Using PET-OMat-S+D3(BJ) in UPET, we calculate the Young's modulus of 10 crystals that contain tellurium one after the other until one of them comes within 1.0 GPa of 60.5 GPa.

We start from results that are already available. Earlier calculations give the following values of volume per atom for the candidates.

| candidate | volume per atom (Å³) |
|---|---|
| Sb4Te3S3 (Cm) | 27.744 |
| ZnAlSbTe (R3m) | 28.657 |
| MgMnTe2 (Pmn2_1) | 31.805 |
| Sb4Te5Se (Cm) | 30.857 |
| W2TeSe3 (Pmm2) | 21.224 |
| Al2CuAgTe4 (I-42m) | 28.373 |
| As2Te2Se (R-3m) | 25.728 |
| Zn5Te3Se2 (I-4m2) | 25.932 |
| Hg5Te3Se2 (C2) | 32.807 |
| MnBi2Te2Se2 (R-3m) | 28.362 |

In crystals that contain tellurium, as earlier results show, the Young's modulus mostly decreases as the volume per atom becomes larger. This served as our guide in the search.

First we calculate Sb4Te5Se and obtain 46.0 GPa. Too low, so we move to a smaller volume per atom. The candidate Sb4Te3S3 has 27.744 Å³ and gives 38.8 GPa. Sb4Te3S3 did not behave as the rule of thumb predicts, so the volume per atom is not all that counts. The search continues from here. To bring the value up, we take As2Te2Se, which has a smaller volume per atom (25.728 Å³). This gives 60.2 GPa. This crystal therefore meets the requirement, which completes the search after three runs.